Finding a crystal with a chosen formation energy among crystals of space group C2/m

Among 13 crystals of space group C2/m, we seek one whose formation energy equals -0.37 eV/atom within 0.08 eV/atom, evaluating the candidates one after another with MACE-MPA-0+D3(BJ) in MACE 0.3.16. The candidates and their known mean atomic mass are listed below.

| candidate | mean atomic mass (u) |
|---|---|
| In2CuAuO4 | 69.3 |
| Ga2Se5 | 76.3 |
| GaTe | 98.7 |
| HfTiO4 | 48.4 |
| Rb3GaO3 | 53.4 |
| Sc2AlAg3O6 | 44.7 |
| Bi2Sb2Te5S | 133.2 |
| K3GaO3 | 33.6 |
| Y2Sc3N5 | 38.3 |
| ZrHfSn2S8 | 63.6 |
| Na3GaO3 | 26.7 |
| ScAlCu2O4 | 32.9 |
| ZrSeS | 67.4 |

Previous results for crystals of space group C2/m suggest that their formation energy mostly rises with the mean atomic mass, being higher where the mean atomic mass is higher. This relation guided which candidates were tried.

We begin with K3GaO3, which gives -1.83 eV/atom. The value falls short of the target, so the next candidate has a higher mean atomic mass. This is In2CuAuO4, with 69.3 u, and it gives -1.19 eV/atom. Since the result lies below the target, we turn to a crystal with a higher mean atomic mass, namely GaTe (98.7 u), which yields -0.32 eV/atom. The search thus ends with this crystal as the one that was sought.